The aim of this search is to identify, among 8 crystals with the zinc-blende structure, one whose band gap equals 1.57 eV to within 0.04 eV. Each candidate was calculated individually with the unnamed code at the PBE+D3(BJ) level.

The volume per atom of each candidate, as known from earlier calculations, is listed in the table below.

```json
[
  {"candidate": "SiC", "volume per atom (Å³)": 10.3},
  {"candidate": "ZnS", "volume per atom (Å³)": 19.4},
  {"candidate": "AgI", "volume per atom (Å³)": 34.3},
  {"candidate": "CdTe", "volume per atom (Å³)": 34.6},
  {"candidate": "BeS", "volume per atom (Å³)": 14.0},
  {"candidate": "CuI", "volume per atom (Å³)": 26.6},
  {"candidate": "ZnSe", "volume per atom (Å³)": 22.6},
  {"candidate": "BeTe", "volume per atom (Å³)": 21.7}
]
```

The choice of the next candidate draws on earlier results for crystals with the zinc-blende structure, in which a larger volume per atom was mostly accompanied by a smaller band gap.

The calculation for CuI, the first candidate, gives 1.25 eV. As the result falls short of the target, we turned to ZnSe, whose volume per atom is smaller (22.6 Å³). The calculated value is 1.32 eV. The result is under the target, so we moved to ZnS, a crystal with a smaller volume per atom (19.4 Å³). Its value is 2.18 eV. A linear estimate from the two most recent results places the target near a volume per atom of 21.7 Å³. The nearest remaining candidate is BeTe, with 21.7 Å³, which yields 1.92 eV. After four runs, the search was stopped without a match. On the basis of the results obtained and the rule used to guide the search, the crystal sought should have a volume per atom between 21.7 Å³ and 22.6 Å³, but none of the untried candidates falls within this range. The closest value found was that of ZnSe, at 1.32 eV.